**Adjusting the pressure to reach a set elastic constant C11 in Li3Sb (Fm-3m)**

We sought the pressure at which the elastic constant C11 of Li3Sb (Fm-3m) reaches 57 GPa to within 1 GPa, using PBEsol calculations in Quantum ESPRESSO. Runs are available at 0, 1.5, 3 and 4.5 GPa and at no other settings.

At 0 GPa, the initial run gave a value of 48 GPa. An extreme setting was used for the first run, and its value fell short of the target. The remaining candidates therefore all lay to one side of it. Moving to 3 GPa gave 64 GPa.

From a linear estimate through the last two runs, the target should be reached at roughly 1.7 GPa. At 1.5 GPa, the closest accessible setting, the value was 57 GPa. With this value inside the tolerance, the search was concluded.